# Locating a specified effective electron mass among crystals of space group P-4m2

Candidates: 15 crystals of space group P-4m2. The effective electron mass of each is calculated in turn with PBEsol in GPAW until one reaches 0.43 mₑ within 0.04 mₑ. Minimum direct gap for each candidate, from earlier calculations:

| candidate | minimum direct gap (eV) |
|---|---|
| ZrSi3O8 | 4.8 |
| AgGaS2 | 0.5 |
| ZrTi2SnO8 | 2.6 |
| ZrSO | 1.4 |
| TiSnC2 | 1.4 |
| Mg4Te3Se | 2.1 |
| Na3Ag3I2O2 | 1.5 |
| AlBN2 | 2.9 |
| ScZnInC2 | 0.4 |
| CsKZnSe2 | 1.1 |
| Al2PN | 1.7 |
| Al2SbP | 0.6 |
| HfSnN2F2 | 1.7 |
| ZnCdSe2 | 0.7 |
| ZrHf2SnO8 | 2.6 |

Within crystals of space group P-4m2, earlier results link a larger minimum direct gap to a larger effective electron mass in most cases. The selection relies on this.

The search starts with HfSnN2F2, which gives 0.34 mₑ. The last value is too low. Moving to a larger minimum direct gap, the next candidate is Mg4Te3Se, with 2.1 eV. It gives 0.19 mₑ. The result for Mg4Te3Se moved away from the target, contrary to the rule of thumb. The minimum direct gap is therefore not the only factor. The search continues. Since the value falls short of the target, AlBN2 is chosen next for its larger minimum direct gap of 2.9 eV. Result: 0.43 mₑ. The target of 0.43 mₑ is met by this crystal, and the search stops here.